### Target minimum optical phonon frequency for NiRuSi2 (P4/mmm): search over the pressure

For NiRuSi2 (P4/mmm), the pressure is to be found at which the minimum optical phonon frequency comes to 123.4 cm⁻¹, with a tolerance of 0.5 cm⁻¹. The runs are done with r2SCAN in VASP 6.6.1. Runs may be carried out at 0, 1.5, 3 and 6 GPa, and at no other settings.

First, 1.5 GPa is tried. This gives 126.4 cm⁻¹. Too high a value is found, but one run does not show the direction. A second run at 6 GPa gives 134.2 cm⁻¹.

Linear estimation from the last two runs points to about −0.2 GPa, so 0 GPa is used as the nearest setting. This yields 123.5 cm⁻¹. The result lies close enough to the target, and no further runs are needed. In total, three runs were made.